Which of 12 crystals of two elements has an elastic constant C44 of 49.53 GPa within 2.00 GPa? To answer this, candidates were calculated one after another using PET-OMAD-S as implemented in UPET 0.3.1.

For reference, the values of mean nearest-neighbour distance obtained in earlier calculations are summarised below for all candidates.

```json
[
  {"candidate": "BaZn", "structure": "CsCl type", "mean nearest-neighbour distance (Å)": 3.4612},
  {"candidate": "Si3Ge", "structure": "P-4m2", "mean nearest-neighbour distance (Å)": 2.3658},
  {"candidate": "ScZn2", "structure": "I4/mmm", "mean nearest-neighbour distance (Å)": 2.7012},
  {"candidate": "Pt3Sn", "structure": "Cu3Au type", "mean nearest-neighbour distance (Å)": 2.8309},
  {"candidate": "CdTe", "structure": "NiAs type", "mean nearest-neighbour distance (Å)": 3.0149},
  {"candidate": "InP", "structure": "rock salt", "mean nearest-neighbour distance (Å)": 2.7308},
  {"candidate": "LaCd4", "structure": "I4/mmm", "mean nearest-neighbour distance (Å)": 2.9181},
  {"candidate": "CaGe2", "structure": "R-3m", "mean nearest-neighbour distance (Å)": 2.7094},
  {"candidate": "Cd2Si", "structure": "antifluorite", "mean nearest-neighbour distance (Å)": 2.7553},
  {"candidate": "LiZn", "structure": "Fd-3m", "mean nearest-neighbour distance (Å)": 2.6217},
  {"candidate": "Mg3Ag13", "structure": "P4mm", "mean nearest-neighbour distance (Å)": 2.8654},
  {"candidate": "SrCl2", "structure": "fluorite", "mean nearest-neighbour distance (Å)": 2.9911}
]
```

For crystals of two elements, earlier calculations indicate that the elastic constant C44 is mostly lower where the mean nearest-neighbour distance is larger. This relation informed the order in which candidates were examined.

The calculation for InP, the first candidate, gives 24.91 GPa.

The value lies below the target. The next candidate, Si3Ge, has a smaller mean nearest-neighbour distance of 2.3658 Å and yields 59.64 GPa.

Being above the target, this result points to a larger mean nearest-neighbour distance. LiZn, with 2.6217 Å, was therefore calculated next and gives 48.25 GPa.

This crystal is therefore the one sought, and the search ends here.